# Finding the share of In replaced by Mg that gives LaInAg2 (Heusler) a chosen lattice parameter a

We want the share of In replaced by Mg at which LaInAg2 (Heusler) has a lattice parameter a of 7.2253 Å, give or take 0.0020 Å, and find it with r2SCAN in the unnamed code. We can run calculations at 0, 25, 50, 75 and 100 % and at no other settings.

The search begins with a run at 25 %, giving 7.2095 Å. This is below the target. With only one point, the direction is not yet clear, so we try 0 % next, which gives 7.1997 Å.

From a straight line through the last two runs, the target should lie near 65 %. A run at 75 %, the nearest setting on offer, gives 7.2293 Å. With the target bracketed by the runs at 25 % and 75 %, a run at 50 % in between follows. It gives 7.2202 Å. The search ends without a match. 50 % and 75 % are adjacent settings whose results bracket 7.2253 Å, yet both fall outside the tolerance. 75 % comes closest, giving 7.2293 Å. Interpolating linearly between them puts the target at roughly 64 %.

The runs mentioned on this page are tabulated below in the sequence they were done.

| share replaced (%) | a (Å) |
|---|---|
| 25 | 7.2095 |
| 0 | 7.1997 |
| 75 | 7.2293 |
| 50 | 7.2202 |